Question: at which biaxial strain in the (001) plane does the mean nearest-neighbour distance of Si2GeSn (Pmm2) reach 2.4579 Å, within 0.0010 Å? I answer it with PBEsol calculations in GPAW. The settings available to me are 0, +0.75, +1.5 and +2.25 %, and no others.

I start at 0 %, which gives 2.4498 Å.

The last result is too low, and stretching a crystal usually moves its atoms apart. I therefore chose +0.75 % as the next setting. Result: 2.4576 Å.

That is within the tolerance, so I stop here after two runs.